Candidate by candidate, SCAN+rVV10 calculations in VASP 6.6.1 test 11 crystals that contain oxygen for a density within 0.100 g/cm³ of 6.160 g/cm³.

The following table gives the known mean atomic mass of each candidate.

```
candidate	mean atomic mass (u)
ScVO4 (I4_1/amd)	27
BaCaSn2O6 (P4/mmm)	51
MoO2 (P4_2/mnm)	43
TiO2 (rutile)	27
NaNbO3 (P4mm)	33
HfO2 (rutile)	70
MgHfO3 (R-3)	50
Mg2SiGeO6 (C2/m)	25
Ba4CdO5 (I4/m)	74
Cu2O (Pn-3m)	48
LiO (P4_2/mmc)	11
```

For crystals that contain oxygen, earlier results link the two properties: where the mean atomic mass is higher, the density is mostly higher too. That pattern steers the search.

First up is MgHfO3, yielding 7.446 g/cm³. Since the value lies above the target, we choose NaNbO3 for its lower mean atomic mass, 33 u. Its result is 4.413 g/cm³. A linear estimate from the last two results points to a mean atomic mass near 43 u. The closest candidate left is MoO2, at 43 u, which yields 6.230 g/cm³. With that, the search finds its crystal and ends.